**Thickness of a film with (11-20) faces as a control parameter for the ionisation energy of AlGa3AsP3 (R3m)**

This section determines which thickness of a film with (11-20) faces brings the ionisation energy of AlGa3AsP3 (R3m) to 5.61 eV within 0.01 eV, using PBEsol in Quantum ESPRESSO 7.5. Calculations are available only at 3.9, 5.8, 7.8 and 9.7 Å.

A first calculation at 7.8 Å yields 5.37 eV. This is too low, and a single run does not show which direction raises it, so a second run is made at 3.9 Å. It gives 5.61 eV. The result is close enough to 5.61 eV to lie within the tolerance, so the search stops here.